Among 9 crystals of space group P3m1 that contain phosphorus, the search looks for one with a formation energy of -0.133 eV/atom (within 0.010 eV/atom). Each candidate is calculated separately with PET-OMAD-S in UPET. Each candidate's mean atomic mass was available from the start and is listed below.

| candidate | mean atomic mass (u) |
|---|---|
| GaInP2 | 61.62 |
| GaAlP2 | 39.66 |
| Al3Ga3Sb5P | 77.49 |
| GaB2P3 | 30.71 |
| Ga4PN3 | 43.99 |
| Al2Ga2Sb3P | 73.71 |
| Al2Ga4PN5 | 36.16 |
| BeGeP2 | 35.90 |
| AlTlAsP | 84.31 |

The choice of candidates is guided by earlier results for crystals of space group P3m1 that contain phosphorus. In these, a higher mean atomic mass has mostly come with a higher formation energy.

First, GaAlP2 is calculated. Its formation energy is -0.478 eV/atom.

To bring the result up, the search picks a crystal with a higher mean atomic mass: Al2Ga2Sb3P (73.71 u). It gives -0.167 eV/atom.

A linear estimate from the last two results places the target near a mean atomic mass of 77.43 u. The closest remaining candidate is Al3Ga3Sb5P, at 77.49 u. It gives -0.132 eV/atom.

This crystal fits the search, and no further candidates are needed.